This search looks among 11 crystals that contain nitrogen for a minimum direct gap of 2.285 eV within 0.100 eV. Each candidate is calculated in turn with LDA in CP2K. Before these calculations, all structures were relaxed with PBE+D3(BJ). For all candidates the mean atomic mass is known in advance, as the table shows.

| candidate | mean atomic mass (u) |
|---|---|
| Ga4PN3 (Imm2) | 44 |
| AlB7N8 (Amm2) | 13 |
| ScBN2 (R3) | 21 |
| AlB7N8 (Cm) | 13 |
| Al3B5N8 (Pm) | 15 |
| AlB7N8 (Imm2) | 13 |
| AlB5N6 (Amm2) | 14 |
| AlB3N4 (Imm2) | 14 |
| B4PN3 (Pmm2) | 15 |
| BSbN2 (R3) | 40 |
| AlB5N6 (R32) | 14 |

For crystals that contain nitrogen, earlier results indicate that minimum direct gap mostly falls where mean atomic mass is higher. The search uses this to pick candidates.

For the first candidate, AlB5N6 (R32), the minimum direct gap comes out at 3.633 eV. Since the result is above the target, BSbN2 is chosen next for its higher mean atomic mass of 40 u. Its result is 2.298 eV. Being within the tolerance, this crystal concludes the search.